r2SCAN+D3(BJ) calculations in GPAW 26.7.0 are run on 10 crystals that contain arsenic, one at a time, until one shows an elastic constant C11 of 70 GPa within 4 GPa. The mean nearest-neighbour distance of every candidate is known from earlier calculations and listed below.

<table>
<tr><th>candidate</th><th>mean nearest-neighbour distance (Å)</th></tr>
<tr><td>Al3BAs2P2 (P3m1)</td><td>2.25</td></tr>
<tr><td>AlBAs2 (R3m)</td><td>2.18</td></tr>
<tr><td>Al3As2P (P3m1)</td><td>2.40</td></tr>
<tr><td>Li3As (Fm-3m)</td><td>2.62</td></tr>
<tr><td>AlAs (wurtzite)</td><td>2.45</td></tr>
<tr><td>AlGa2As3 (I-4m2)</td><td>2.45</td></tr>
<tr><td>AlGaInAs3 (P3m1)</td><td>2.49</td></tr>
<tr><td>AsI3 (R-3)</td><td>2.69</td></tr>
<tr><td>LiZnAs (half-Heusler)</td><td>2.54</td></tr>
<tr><td>GaAs (wurtzite)</td><td>2.44</td></tr>
</table>

Earlier calculations on crystals that contain arsenic show mean nearest-neighbour distances and elastic constants C11 mostly moving in opposite directions: a larger mean nearest-neighbour distance tends to come with a lower elastic constant C11. The search relies on this.

The first calculation, for LiZnAs, gives an elastic constant C11 of 119 GPa. This is too high, so the next candidate has a larger mean nearest-neighbour distance: AsI3, at 2.69 Å. It gives 26 GPa. A linear estimate from the last two results places the target near a mean nearest-neighbour distance of 2.62 Å. The closest candidate left is Li3As, at 2.62 Å, which yields 67 GPa. This is the crystal the search was looking for. It took three runs.